The in-plane stress of CdHgTeS (Pmm2) depends on the biaxial strain in the (001) plane. Which biaxial strain in the (001) plane gives 0.20 GPa, within 0.04 GPa? PBE calculations in CP2K are used to find out. Runs are available only at -1, -0.5, +0.5 and +1 %.

Starting at -1 % gives -0.42 GPa. The value is too low, and more stretching needs more tensile stress. So +0.5 % comes next. It gives 0.20 GPa. This meets the target of 0.20 GPa. No further runs.